**Which of the crystals of space group P3m1 has the wanted elastic constant C12**

This entry searches 15 crystals of space group P3m1 for one with an elastic constant C12 of 136.9 GPa, within 6.0 GPa. Each candidate is calculated in turn with SevenNet-0 in SevenNet.

From earlier calculations, the candidates have the following values of mean nearest-neighbour distance.

\begin{tabular}{lr}
\hline
candidate & mean nearest-neighbour distance (Å) \\
\hline
Ca4As2S & 2.782 \\
MgZn2SeS2 & 2.404 \\
Cd6TeSe5 & 2.703 \\
AlGa2SbP2 & 2.411 \\
SiGeSn2 & 2.544 \\
Zn6TeSe5 & 2.501 \\
ZrHfMoN3 & 2.224 \\
Ge11Sn & 2.510 \\
MgZn3Se4 & 2.497 \\
MgCd3Te2Se2 & 2.720 \\
MgZn2Cd3O6 & 2.064 \\
ZrVCN & 2.184 \\
CoNiPtSi6 & 2.317 \\
Hg6TeSe5 & 2.724 \\
ZnBeS2 & 2.182 \\
\hline
\end{tabular}

In earlier results for crystals of space group P3m1, the ones with a larger mean nearest-neighbour distance mostly had a lower elastic constant C12. This serves as a guide for the search. The first candidate is SiGeSn2, and its elastic constant C12 comes out as 34.0 GPa. Since the result is below the target, a crystal with a smaller mean nearest-neighbour distance comes next. ZrVCN, at 2.184 Å, gives 188.0 GPa. From a straight line through the last two points, the target corresponds to a mean nearest-neighbour distance of roughly 2.303 Å. Among the remaining crystals, CoNiPtSi6 with 2.317 Å comes closest. It gives 144.7 GPa. A linear estimate based on the last two results gives a mean nearest-neighbour distance of about 2.341 Å. Since MgZn2SeS2 is nearest among those left, at 2.404 Å, it is calculated next and gives 46.5 GPa. Here the search comes to an end. Going by the rule that guided it and the results in hand, the crystal being sought would have a mean nearest-neighbour distance between 2.317 Å and 2.404 Å. None of the candidates still untried falls there. For reference, the closest result was 144.7 GPa, obtained for CoNiPtSi6.